One candidate at a time, the density of 13 crystals of four elements is calculated with MACE-MPA-0 in MACE 0.3.16 until one comes to 5.457 g/cm³ within 0.200 g/cm³.

The candidates are listed below with their mean atomic mass, which is already known.

| candidate | mean atomic mass (u) |
|---|---|
| ZrTiSi2Ge2 (P2) | 56.8 |
| LiAlPb2O6 (P-31m) | 54.4 |
| FeMoAsP (P3m1) | 64.4 |
| TiPt3Si3Ge (Pm) | 98.7 |
| Cu4SiSnO8 (I-4) | 37.8 |
| SrPdS2O (Cmcm) | 54.8 |
| Cr2WMoN4 (P-3m1) | 55.0 |
| ZrGe2SnO8 (C222) | 40.3 |
| ZnPbTeSe (R3m) | 119.8 |
| Al4BiAs3O12 (R3m) | 36.7 |
| La8Te3SO8 (P4/mmm) | 82.7 |
| CaHfMoO6 (P312) | 45.6 |
| La2LuYO6 (P2_1/c) | 63.8 |

Among crystals of four elements, a higher mean atomic mass has mostly gone with a higher density in earlier results. The choice follows this.

1. Starting with La8Te3SO8, the calculated density is 6.370 g/cm³.
2. The last result is too high, so a crystal with a lower mean atomic mass comes next: FeMoAsP, at 64.4 u. It gives 7.681 g/cm³.
3. The result for FeMoAsP moved away from the target, against the rule of thumb, so the mean atomic mass is not all that counts. The search continues. As the value is above the target, Al4BiAs3O12 is chosen next for its lower mean atomic mass of 36.7 u. It yields 5.100 g/cm³.
4. A straight line through the last two results puts the target at a mean atomic mass of about 40.5 u. Of those left, ZrGe2SnO8 comes nearest (40.3 u) and gives 5.218 g/cm³.
5. The last result is too low, so a crystal with a higher mean atomic mass comes next: CaHfMoO6, at 45.6 u. It gives 5.477 g/cm³.

This crystal is the one sought, and the search ends.